It is to be determined at which strain along [0001] under uniaxial stress the uniaxial stress of CoPdSeO (R3m) is −1.92 GPa, with a tolerance of 0.40 GPa. PBEsol calculations in GPAW 26.7.0 are used for this. The runs are limited to -1.5, -0.75, +0.75 and +1.5 %, and no other settings can be calculated.

A first run was made at +1.5 %, giving 4.17 GPa. Because more stretching needs more tensile stress, a value that is too high indicates on which side the next setting should lie. The run is therefore made with −0.75 %. It gives −2.17 GPa. This agrees with the target of −1.92 GPa within the tolerance. The search is therefore completed, after two runs. By interpolation between the runs, a value of exactly −1.92 GPa is expected at about −0.661 %.